Target: a band gap of 1.111 eV for GaIn3Se2S2 (P3m1), within 0.030 eV, reached by adjusting the biaxial strain in the (0001) plane. Each run is a PBE+D3(BJ) calculation in VASP 6.6.1. The available settings are limited to -3.6, -2.4, -1.2 and 0 %.

The first run is made at 0 %. Result: 0.665 eV.

The result from the first run, made at one end of the settings, is too low. The search is thus confined to one side, and −2.4 % follows. The value obtained is 1.107 eV. The target of 1.111 eV is met within the tolerance. The search is complete after two runs.